Finding a crystal with a required elastic constant C44 among crystals of three elements

We wish to identify which of 11 crystals of three elements comes within 6 GPa of an elastic constant C44 of 45 GPa. Each candidate is calculated separately in UPET 0.3.1 with PET-OMAD-S. For each candidate, the volume per atom is known from earlier calculations and is shown below.

| candidate | volume per atom (Å³) |
|---|---|
| Si6SnPb (R3m) | 23.62 |
| Li4AsI (I4/mmm) | 21.92 |
| Zr2HfN3 (P-3m1) | 11.64 |
| ZnPbSe2 (R-3m) | 22.91 |
| Ti3NbGe2 (I4mm) | 15.90 |
| Nb5C2N3 (R-3m) | 10.77 |
| Ni2HN (P-4m2) | 7.98 |
| Ge2SnPb3 (P3m1) | 33.62 |
| Zr5Al2C3 (R-3m) | 16.14 |
| MgZnO2 (R3m) | 11.87 |
| YNiSb (half-Heusler) | 20.55 |

Among crystals of three elements, a larger volume per atom has mostly gone together with a lower elastic constant C44 in earlier results. This helps us decide which candidate to try next.

1. To begin with, we calculate ZnPbSe2 and find an elastic constant C44 of 26 GPa.
2. We are below the target, so we look for a smaller volume per atom. The choice falls on YNiSb, with 20.55 Å³, which gives 49 GPa.

This is the crystal we were looking for, and the search ends here after two runs.